This search concerned the biaxial strain in the (0001) plane needed for CdS (wurtzite) to reach a density of 4.62 g/cm³, within 0.01 g/cm³. The density was calculated with PBE, using Quantum ESPRESSO. The calculations were restricted to the settings -0.75, 0, +0.75 and +1.5 %, and no other values were accessible.

A first run was made at 0 % and gave 4.58 g/cm³.

The result up to this point had been too low. As stretching a crystal usually lowers its density, -0.75 % lay on the side that should correct this, and it gave 4.62 g/cm³.

This was within the tolerance, and the search ended there.